The target is a band gap of 5.7 eV, with a tolerance of 0.2 eV, and the candidates are 12 crystals of space group Pmn2_1 that contain oxygen. Their band gap is calculated individually with PBEsol in GPAW 26.7.0. Structural relaxation preceded the calculations and was carried out with PBE. For all candidates the mean atomic mass is available in advance. It is listed below.

| candidate | mean atomic mass (u) |
|---|---|
| WSnO5 | 55 |
| CuSO4 | 27 |
| CaSO4 | 23 |
| SnSiO4 | 35 |
| HfWO5 | 63 |
| NbAsO4 | 39 |
| Ca2SeSO6 | 29 |
| Li3PO4 | 14 |
| CdSO4 | 35 |
| WGeO4 | 53 |
| Li3VO4 | 17 |
| HgSO4 | 49 |

In earlier results for crystals of space group Pmn2_1 that contain oxygen, the mean atomic mass and the band gap mostly move in opposite directions, a higher mean atomic mass corresponding to a smaller band gap. This trend directs the search. Starting with WGeO4, one obtains 0.0 eV. Too low a result calls for a lower mean atomic mass. The candidate Li3VO4, at 17 u, gives 3.9 eV. Since the value is too low, the search moves to a lower mean atomic mass and takes Li3PO4 (14 u), which yields 5.8 eV. With this result the search among the crystals is complete, after three runs.